A target band gap among crystals that contain lutetium

The question is which of 14 crystals that contain lutetium has a band gap of 3.152 eV. A tolerance of 0.200 eV is allowed. Each candidate is calculated one at a time with PBE in Quantum ESPRESSO. A separate relaxation with PBEsol gave the crystal structures.

The following table shows the mean atomic mass for each candidate. These values are known in advance.

| candidate | structure | mean atomic mass (u) |
|---|---|---|
| LuYGa2In4 | Pmm2 | 108 |
| BaLu2Zr | P-6m2 | 145 |
| LuYAl2O6 | Fm-3m | 41 |
| LuSbAs | C2 | 124 |
| LuYO3 | P2_1/m | 62 |
| LuBiSb | C2 | 169 |
| LuAlO3 | I4/mcm | 50 |
| LuGaO3 | R3c | 59 |
| LaLuTa2O8 | P2 | 67 |
| LuScAl2O6 | P-3m1 | 37 |
| LaLu2YO6 | P4/mmm | 67 |
| LuYAl2O6 | R32 | 41 |
| LuRe6Sn6 | P6/mmm | 154 |
| Lu3InN4 | P4/mmm | 87 |

Earlier results for crystals that contain lutetium show a pattern. Those with a higher mean atomic mass mostly have a smaller band gap. This guides the choice.

The search begins with LuRe6Sn6. It gives 0.000 eV. The value is too low. We choose Lu3InN4, whose mean atomic mass is lower, at 87 u. It returns 0.589 eV. The result lies below the target. So we move to a lower mean atomic mass. LuYAl2O6 (Fm-3m), with 41 u, gives 3.062 eV. The result meets 3.152 eV. So this crystal is the answer.